**Tuning ZrHf2TiN4 (C2/m) to a wanted mean nearest-neighbour distance by varying the biaxial strain in the (100) plane**

The question is at which biaxial strain in the (100) plane the mean nearest-neighbour distance of ZrHf2TiN4 (C2/m) reaches 2.225 Å, within 0.002 Å. I answered it with PET-MAD-S 1.6 calculations in UPET 0.3.1. The choice is limited to -3, -1.5, 0, +1.5 and +3 %, so any answer has to be one of those.

I started at 0 %, which gives 2.217 Å.

The value so far is too low. Since stretching a crystal usually moves its atoms apart, the next setting to try is +3 %, and that gives 2.234 Å.

A straight line through the last two runs reaches the target at about +1.4 %. The nearest available setting is +1.5 %, which gives 2.225 Å.

The result is within the tolerance around the target, which ends the search after three runs.